### Which of the films with (001) faces has the wanted electron affinity?

In this exercise we search among 10 films with (001) faces for one whose electron affinity is 0.9 eV within 0.2 eV. Each candidate is calculated in turn with PBEsol in Quantum ESPRESSO. Before these calculations, the structures were relaxed with PBE, a different method.

We start from what earlier calculations have already established, namely the band gap of each candidate, given in the table that follows.

| candidate | crystal structure | film | band gap (eV) |
|---|---|---|---|
| HfSiO4(001) | I4_1/a | 10.5 Å | 4.596 |
| TiS2(001) | Fd-3m | 9.8 Å | 0.147 |
| GeO2(001) | – | 9 Å, O at the surface | 1.881 |
| SiO2(001) | P4_12_12 | 8.9 Å | 3.528 |
| ScAlO3(001) | Pnma | 9.9 Å | 3.524 |
| ZrGeO4(001) | – | 11 Å, O at the surface | 3.597 |
| Ge(001) | diamond | 14.4 Å, H-capped | 0.470 |
| KNaTe(001) | Pnma | 18.8 Å | 1.800 |
| Si2Ge3O10(001) | – | 7 Å, Si at the surface | 0.562 |
| KF(001) | rock salt | 8.1 Å | 5.245 |

Earlier results for films with (001) faces show that band gap and electron affinity mostly move in opposite directions, so that a larger band gap tends to go with a smaller value of electron affinity. We use this to guide the choice among the candidates.

1. For ScAlO3(001), our first candidate, the result is 2.9 eV.
2. We are above the target and therefore move to a larger band gap. For HfSiO4(001), at 4.596 eV, we find 2.9 eV.
3. The value lies above the target, so the next candidate should have a larger band gap. We take KF(001), with 5.245 eV, and obtain 0.8 eV.

This is the crystal we were looking for, and it took three runs to find it.